# Finding a chosen maximum zone-centre phonon frequency without LO shift in one of the crystals of three elements

Candidates: 13 crystals of three elements. Wanted: a maximum zone-centre phonon frequency without LO shift of 385.5 cm⁻¹, tolerance 30.0 cm⁻¹. The maximum zone-centre phonon frequency without LO shift is computed candidate by candidate with PET-MAD-S 1.6 in UPET 0.3.1.

Known mean nearest-neighbour distances from earlier calculations, listed by candidate:

```
candidate          mean nearest-neighbour distance (Å)
In2TeS (Fmmm)                                    2.831
ZrTa6C7 (C2/m)                                   2.229
MgHgSe2 (R3m)                                    2.609
ZrTiSi2 (Pmc2_1)                                 2.533
Al5As2P3 (I-4m2)                                 2.401
Sn2Sb2Te5 (Cm)                                   2.965
Hf2TiC3 (I4/mmm)                                 2.225
ZnCO3 (R-3c)                                     1.450
InCuO2 (P6_3/mmc)                                1.918
ScBN2 (R3m)                                      1.704
Sc2InN3 (Immm)                                   2.243
GaInSe2 (I222)                                   2.671
La5PN4 (C2/m)                                    2.600
```

Guide for this search: among crystals of three elements, those with a larger mean nearest-neighbour distance mostly have a lower maximum zone-centre phonon frequency without LO shift. This comes from earlier results.

1. InCuO2 is calculated first. It gives 712.9 cm⁻¹.
2. Too high. So the next pick has a larger mean nearest-neighbour distance. Al5As2P3, with 2.401 Å, gives 475.4 cm⁻¹.
3. By a straight line through the last two points, the target lies at a mean nearest-neighbour distance of about 2.584 Å. The next pick is La5PN4 (2.600 Å), which gives 397.7 cm⁻¹.

This is the crystal the search was for. The search ends.